Using the unnamed code with PBEsol, the formation energy is calculated for candidates from 13 crystals of space group Cmmm, one at a time, until one reaches -2.44 eV/atom within 0.10 eV/atom.

Earlier calculations give the following values of mean nearest-neighbour distance for the candidates.

| candidate | mean nearest-neighbour distance (Å) |
|---|---|
| MgZrInNi2 | 2.577 |
| AlMoO4 | 1.896 |
| Zr2VWO8 | 1.975 |
| TaWSi2Ge2 | 2.665 |
| NbMo3N4 | 2.129 |
| NbMoSi4 | 2.640 |
| TiSnO4 | 1.978 |
| Nb3Cu | 2.688 |
| Zr4C3O | 2.300 |
| TiMo3 | 2.689 |
| Ni3Pd | 2.533 |
| ZrTi2NbB8 | 1.968 |
| W2Si3Ge | 2.612 |

Among crystals of space group Cmmm, a larger mean nearest-neighbour distance has mostly gone with a higher formation energy in earlier results. This trend is used to choose which candidate to try.

W2Si3Ge is taken first, and its formation energy is -0.33 eV/atom.

Since the result is above the target, ZrTi2NbB8 is chosen next for its smaller mean nearest-neighbour distance of 1.968 Å. Its result is -1.02 eV/atom.

With the value above the target, a candidate with a smaller mean nearest-neighbour distance is needed, and AlMoO4 (1.896 Å) gives -2.43 eV/atom.

That matches the target of -2.44 eV/atom to within tolerance, so this crystal is the one sought, found after three runs.